The question is which of 12 crystals that contain silicon has a mean nearest-neighbour distance of 2.545 Å, within 0.030 Å. The mean nearest-neighbour distance is calculated with PBE in CP2K, one candidate at a time.

The mean atomic mass is already known for each candidate. It is listed below.

| candidate | structure | mean atomic mass (u) |
|---|---|---|
| ZrCoNiSi2 | I-4m2 | 53 |
| Li4SiSnP4 | Amm2 | 30 |
| Ti3CoSi3Ge | Pm | 45 |
| HfCoPt2Si4 | Pm | 92 |
| SiGeSnPbO8 | P2 | 46 |
| Ti3VSi4 | Pmmm | 38 |
| TiTaSi4 | P2_1/m | 57 |
| Re2Si | I4/mmm | 134 |
| SiSnC8 | Cm | 24 |
| TiSi2SnO8 | Pm | 29 |
| HfPtSi | half-Heusler | 134 |
| Hf3Si2Ge2SnO16 | Pmm2 | 46 |

For crystals that contain silicon, earlier data link mean atomic mass and mean nearest-neighbour distance. A higher mean atomic mass mostly comes with a larger mean nearest-neighbour distance. The search follows this link.

The first crystal tried is TiSi2SnO8, with a mean nearest-neighbour distance of 1.858 Å. The result is below the target. The next candidate should have a higher mean atomic mass. That is HfCoPt2Si4, at 92 u, which gives 2.388 Å. This lies below the target. Next is Re2Si, whose mean atomic mass is higher, at 134 u. Its result is 2.564 Å. This crystal meets the target. No further candidates were checked.